Find the share of B replaced by Al at which BN (P-6m2) has a lattice parameter c of 6.4195 Å, within 0.0400 Å. The runs use rev-vdW-DF2 in CP2K. Only the settings 0, 33.3, 50 and 83.3 % can be used for runs.

At 83.3 %, the first run gives 6.0559 Å. An end setting was used first and its value is too low. Only one side is left to search, and 33.3 % comes next, with 6.3434 Å.

Still short of the target in the right direction, we move further to 0 %. It yields 6.5252 Å. Result: no setting found. The neighbours 0 % and 33.3 % bracket 6.4195 Å, both outside the tolerance, and 33.3 % comes closer, at 6.3434 Å. Interpolating linearly, 6.4195 Å would be reached at about 19 %.